A search of crystals of space group I-4m2 that contain nitrogen for a target band gap

Our question is which of 10 crystals of space group I-4m2 that contain nitrogen has a band gap equal to 0.8 eV, within a tolerance of 0.1 eV. We answer it by calculating one candidate at a time, with PBE in CP2K 2026.2. Before these calculations were made, the structures were relaxed with PBEsol. Before we begin, we collect the known values of mean atomic mass for all candidates in a table.

```
candidate,mean atomic mass (u)
Ga5In2N7,48.31
YSc2AlN4,32.73
YSc2GaN4,38.07
WMoN,97.93
YSc2Ga4InN8,42.79
Ta2Nb2CN2,83.96
Zr2Mo2CN,66.73
TiNbCN,41.70
Al5In2N7,33.04
YSc2AlGa4N8,37.30
```

It helps to know a trend seen in earlier results for crystals of space group I-4m2 that contain nitrogen: a higher mean atomic mass usually comes with a smaller band gap. We rely on this trend when picking candidates.

For the first run we choose YSc2Ga4InN8, and obtain 1.5 eV.

The result lies above the target. We therefore turn to Zr2Mo2CN, which has a higher mean atomic mass of 66.73 u, and obtain 0.0 eV.

If we draw a straight line through the last two results, we expect the target near a mean atomic mass of 53.96 u. The closest remaining crystal is Ga5In2N7 (48.31 u), which yields 0.8 eV.

Since the value lies within the tolerance, this is the crystal we set out to find. In total the search required three runs.